### Controlling the minimum direct gap of BaSrZr2O6 (P4/mmm) through the biaxial strain in the (001) plane

A search was made for the biaxial strain in the (001) plane at which the minimum direct gap of BaSrZr2O6 (P4/mmm) equals 3.109 eV to within 0.010 eV, using PBE as implemented in SIESTA 5.4.2. Before the calculations, the structures were relaxed with PBEsol. Only the settings 0, +1.2, +2.4 and +3.6 % can be examined, as the runs are restricted to these values.

At 0 %, the initial run yields 3.263 eV.

With the first run placed at one end of the range of settings and its result too high, the remaining candidates all lay on one side, and the following run, at +2.4 %, gave 3.142 eV.

The straight line connecting the two latest results crosses the target at about +3.1 %, and the nearest available choice, +3.6 %, gives 3.082 eV.

The search thus closes without a match. The results at +2.4 % and +3.6 % lie on either side of the target of 3.109 eV, with +3.6 % the nearer at 3.082 eV, but neither is within the tolerance. Joining the two results by a straight line puts the target at approximately +3.1 %.

In the table below, the runs described above appear in the sequence in which they were performed.

```
strain (%)  minimum direct gap (eV)
0                             3.263
2.4                           3.142
3.6                           3.082
```